Which biaxial strain in the (001) plane brings the volume per atom of Ba2TiSnO6 (P4mm) to 13.49 Å³, within 0.02 Å³? Calculations with PET-MAD-S 1.6, carried out in UPET, settle this. The settings open to calculation are -1, -0.5, 0, +0.5 and +1 %.

The first run, at 0 %, gives 13.57 Å³.

The current value is too high. Since stretching a crystal usually gives it more volume, the setting should move accordingly. The next run uses -0.5 %. Its value is 13.49 Å³.

This lies within the tolerance. The search ends here.